## Progress on finding the biaxial strain in the (001) plane that gives HfSnO4 (Cmmm) the wanted minimum direct gap

We have been determining, by calculation with PBE in VASP, which biaxial strain in the (001) plane gives HfSnO4 (Cmmm) a minimum direct gap of 2.172 eV to within 0.008 eV. Only the settings -1, -0.5, 0, +0.5 and +1 % were available for runs, and no values between them have been computed.

At +0.5 %, the first calculation returned 2.106 eV. Since the value was below the target and one run alone gave no indication of direction, we tried 0 % next and obtained 2.148 eV. A linear estimate from the latest two points places the target at roughly −0.29 %, and the run at the nearest setting, −0.5 %, returned 2.189 eV. With the neighbouring settings −0.5 % and 0 % bracketing the target of 2.172 eV but neither result within the tolerance, the search concluded without success. Of the two, −0.5 % came nearest, at 2.189 eV. Linear interpolation between them gives an estimate of about −0.29 %.

The following table gathers the runs covered so far and keeps them in the order in which they were done.

```
strain (%)  minimum direct gap (eV)
0.5                           2.106
0                             2.148
−0.5                          2.189
```